We look for the share of Ag replaced by Na at which the Poisson's ratio of AgCl (rock salt) reaches 0.36 within 0.01, and answer this with PBEsol calculations in Quantum ESPRESSO. The available settings are 0, 25, 50 and 100 %, and no others.

At 25 %, the first run yields 0.40. The result exceeds the target, but one run alone does not indicate the direction. A second run at 100 % gives 0.25.

From a linear estimate through the last two runs, the target lies at about 45 %. The closest setting we can use is 50 %, which gives 0.36. The value falls within the tolerance, and the search concludes here.